This section shows how to search a set of 14 crystals of three elements for an effective electron mass of 0.329 mₑ, within 0.010 mₑ. The effective electron mass of each candidate is calculated in turn with PBE in ABINIT. Before we begin, it is helpful to see the band gap of each candidate. The values in the table come from earlier calculations.

```json
[
  {"candidate": "LiPN2", "structure": "I-42d", "band gap (eV)": 3.8},
  {"candidate": "YTaO4", "structure": "P2_1/c", "band gap (eV)": 3.8},
  {"candidate": "InB2P3", "structure": "R3", "band gap (eV)": 0.5},
  {"candidate": "Li4AgCl5", "structure": "I4/mmm", "band gap (eV)": 1.8},
  {"candidate": "NaZnF3", "structure": "cubic perovskite", "band gap (eV)": 3.4},
  {"candidate": "NaLiS2", "structure": "P6_3/mmc", "band gap (eV)": 0.9},
  {"candidate": "Zn3BeS4", "structure": "P-43m", "band gap (eV)": 2.7},
  {"candidate": "Ga6P5N", "structure": "C222", "band gap (eV)": 0.8},
  {"candidate": "Mg3ZnTe4", "structure": "P-43m", "band gap (eV)": 1.8},
  {"candidate": "SiGeO4", "structure": "Pnc2", "band gap (eV)": 3.1},
  {"candidate": "MgGeN2", "structure": "Pna2_1", "band gap (eV)": 2.6},
  {"candidate": "K2TeBr6", "structure": "Fm-3m", "band gap (eV)": 2.0},
  {"candidate": "HfGeO4", "structure": "Pnc2", "band gap (eV)": 3.2},
  {"candidate": "HfGeO4", "structure": "Cmmm", "band gap (eV)": 1.5}
]
```

Earlier results for crystals of three elements show that those with a larger band gap mostly have a larger effective electron mass. We use this trend to guide our choice.

1. A first calculation is made for Ga6P5N. The result is 0.099 mₑ.
2. Because this is too low, the next run is for HfGeO4 (Cmmm), a crystal with a larger band gap (1.5 eV). It yields 0.328 mₑ.

This crystal therefore meets the target of 0.329 mₑ, and the search is complete. It took two runs.